We search 13 crystals of 5 elements for a longitudinal speed of sound of 3.82 km/s, within 0.20 km/s, calculating one candidate at a time with r2SCAN in the unnamed plane-wave code.

Known from earlier work, the mean nearest-neighbour distance of each candidate is shown below.

```
candidate            mean nearest-neighbour distance (Å)
Rb2KTa2NbO9 (P3m1)                                2.0946
AlB2SbAsP (Cm)                                    2.1506
ZnAlGaSiAs4 (I-4)                                 2.3994
Al3In3SbAs2P3 (Pm)                                2.4837
LuNbSiGeO8 (I-4m2)                                1.7562
Cd3HgTe2SeS (Cm)                                  2.6525
In2Cu2TeSeS2 (P1)                                 2.4049
AlGa2Cd3Bi3Te3 (Cm)                               2.7385
BaNa4SrCd2Sb4 (Pm)                                3.1189
Sr3ZrTiRuO9 (P3m1)                                2.1272
BaSrHfTiO6 (Pmm2)                                 2.1174
Al2B4Sb2As3P (Cm)                                 2.1762
Ga2CuAgTe2Se2 (C2)                                2.5091
```

For crystals of 5 elements, previous calculations show a trend: as the mean nearest-neighbour distance rises, the longitudinal speed of sound mostly falls. A larger mean nearest-neighbour distance therefore suggests a lower longitudinal speed of sound.

The calculation for AlB2SbAsP, the first candidate, gives 6.82 km/s. The result is above the target. We turn to AlGa2Cd3Bi3Te3, whose mean nearest-neighbour distance is larger at 2.7385 Å, and obtain 3.27 km/s. The last two results, joined by a straight line, reach the target at a mean nearest-neighbour distance of about 2.6474 Å. Next comes Cd3HgTe2SeS, the closest left at 2.6525 Å, which gives 3.28 km/s. Too low. The next candidate should have a smaller mean nearest-neighbour distance, so we take Ga2CuAgTe2Se2 (2.5091 Å). Its result is 3.86 km/s. This crystal is therefore the one sought, and the search ends after four runs.